# Finding the strain along [0001] under uniaxial stress that gives AlB5N6 (R3) a chosen band gap

For AlB5N6 (R3), the band gap should reach 5.242 eV, within 0.009 eV. The task is to find the strain along [0001] under uniaxial stress at which this happens. Each run is a GFN1-xTB calculation in tblite. The set of possible settings is -1, 0, +1 and +2 %, and no others can be run.

The first run, at +1 %, gives 5.186 eV. So far the value is too low. A single run cannot show the direction. The next run is at -1 %. It gives 5.288 eV.

The last two runs define a straight line. This line reaches the target at roughly -0.1 %. The run at the nearest setting, 0 %, gives 5.247 eV. This value is close enough to 5.242 eV. No further runs are needed.